For ZrCoBi (half-Heusler), the volume per atom depends on the strain along [110] under uniaxial stress. The search seeks a volume per atom of 19.000 Å³, within 0.010 Å³. The calculations use SIESTA with LDA. The possible settings are -1.5, -0.75, 0, +0.75 and +1.5 %. Values between them were not calculated.

The search starts at -1.5 %. This gives 18.832 Å³. So far the value was too low. The search moved to 0 % because stretching a crystal usually gives it more volume. This run gave 18.941 Å³. A linear estimate from the last two runs puts the target near +0.81 %. The closest setting is +0.75 %, which gives 18.998 Å³. The value is within the tolerance of the target, so the search stopped.

All runs are given in the following table. They appear in the order in which they were made.

```
strain (%)  volume per atom (Å³)
-1.5                      18.832
0                         18.941
0.75                      18.998
```